We want to find the strain along [100] under uniaxial stress at which Si5Ge3 (Cm) has a volume per atom of 21.66 Å³, to within 0.02 Å³. The calculations use PET-OMat-S in UPET 0.3.1. Keep in mind that the runs are limited to -1.5, -0.75, 0, +0.75 and +1.5 %.

At 0 %, the first result is 21.53 Å³. The current value is too low. From physics, stretching a crystal usually gives it more volume, so the search moves on to +0.75 %. The result is 21.65 Å³. This is within the tolerance, and no further runs are needed.